# Finding the pressure that gives K2Te (antifluorite) the wanted band gap

The question here is what pressure brings the band gap of K2Te (antifluorite) to 2.071 eV, to within 0.020 eV. Calculations with LDA in Elk answer it. All structures come from an earlier relaxation with r2SCAN. For this check, the available settings are 0, 1, 2, 3 and 4 GPa, so the answer has to come from one of those.

At 4 GPa the result is 2.330 eV. The value from the first run is too high, and that run used the end setting of the range. So the only settings worth trying are on the opposite side. With 2 GPa the result is 2.173 eV. A straight line through the last two runs reaches the target at about 0.7 GPa. The nearest available setting is 1 GPa, which gives 2.068 eV. That is within the tolerance, so the search stops here.